# Screening crystals of two elements for a target minimum direct gap

Among 12 crystals of two elements, the one with a minimum direct gap of 4.61 eV, within 0.10 eV, was sought by calculating one candidate after another with MS1 in VASP. The candidates are listed below together with their mean atomic mass, known in advance.

| candidate | structure | mean atomic mass (u) |
|---|---|---|
| SiS2 | I-42d | 30.74 |
| SiC | P6_3mc | 20.05 |
| ZrO2 | P4_2/nmc | 41.07 |
| In2O3 | C2/m | 55.53 |
| SiGe | P-6m2 | 50.36 |
| Ga2Ru | Fddd | 80.17 |
| GeO2 | rutile | 34.88 |
| MgS | wurtzite | 28.18 |
| Si9Ge | I-4 | 32.54 |
| LiN3 | R-3m | 12.24 |
| SiO2 | Pa-3 | 20.03 |
| MgS | rock salt | 28.18 |

Since earlier results for crystals of two elements mostly pair a higher mean atomic mass with a smaller minimum direct gap, candidates were chosen with this in mind. The first calculation, for Ga2Ru, gives a minimum direct gap of 1.17 eV. The value is too low, which points to a crystal with a lower mean atomic mass, and ZrO2, whose mean atomic mass is 41.07 u, yields 4.67 eV. This is the crystal the search was looking for, so no further candidates were examined.